Which of 12 crystals of space group P6_3/mmc that contain arsenic has a Young's modulus of 35.99 GPa, within 6.00 GPa? The Young's modulus was calculated with PET-OMAD-S in UPET, one candidate at a time. Below, each candidate is listed with its formation energy as found in earlier calculations.

```
candidate,formation energy (eV/atom)
Ag3As,0.14
Nb2SiAs,-0.51
BaAuAs,-0.91
KHgAs,-0.36
Na3As,-0.40
Li2CuAs,-0.51
BaAgAs,-0.77
Li3As,-0.71
KZnAs,-0.45
SrAl2As2,-0.66
BaLiAs,-0.98
Nb2BAs,-0.74
```

For crystals of space group P6_3/mmc that contain arsenic, previous calculations suggest a simple rule: where the formation energy is higher, the Young's modulus is mostly lower. The next candidate is picked accordingly.

The search begins with BaLiAs, which gives 62.89 GPa. Too high, so we looked for a higher formation energy. The choice is BaAuAs, whose formation energy is -0.91 eV/atom, and the result is 78.83 GPa. With BaAuAs the value went the wrong way, contrary to the rule of thumb. Clearly the formation energy does not decide everything, and the search goes on. Since the value is too high, the next candidate should have a higher formation energy. That is Li3As, at -0.71 eV/atom, and it yields 69.79 GPa. A linear estimate from the last two results points to a formation energy near 0.04 eV/atom. The closest remaining candidate is Ag3As, at 0.14 eV/atom, which yields 35.65 GPa. The search is finished: this is the crystal that was sought, found after four runs.